To find, among 9 crystals that contain tantalum, the one with an effective electron mass of 1.1 mₑ, within 0.1 mₑ, I calculated the candidates one by one using r2SCAN in VASP 6.6.1.

Earlier calculations give the band gap for every candidate, and I have collected these in the following table.

```json
[
  {"candidate": "LiTaO3", "structure": "Pnma", "band gap (eV)": 3.2},
  {"candidate": "LuYTaNbO8", "structure": "P2", "band gap (eV)": 4.0},
  {"candidate": "TaTlF8", "structure": "Amm2", "band gap (eV)": 2.2},
  {"candidate": "ScTaGe2O6", "structure": "Amm2", "band gap (eV)": 3.3},
  {"candidate": "TaAlPt", "structure": "half-Heusler", "band gap (eV)": 0.8},
  {"candidate": "Cs2TaNbO6", "structure": "Fm-3m", "band gap (eV)": 1.9},
  {"candidate": "TaIrSi", "structure": "half-Heusler", "band gap (eV)": 1.0},
  {"candidate": "TaBi2AsO8", "structure": "P2/c", "band gap (eV)": 3.8},
  {"candidate": "LaScTa2O8", "structure": "P2", "band gap (eV)": 4.4}
]
```

In earlier results for crystals that contain tantalum, the ones with a larger band gap mostly have a larger effective electron mass too, so I picked candidates with that in mind. For TaAlPt, the first one I calculated, the result was 0.2 mₑ. To bring the value up, the next candidate needed a larger band gap, so I took Cs2TaNbO6 (1.9 eV), which gave 0.4 mₑ. That is too low, so next I took a crystal with a larger band gap: LiTaO3, whose band gap is 3.2 eV. It gave 1.1 mₑ. That matches 1.1 mₑ, so this crystal is the one the search was after.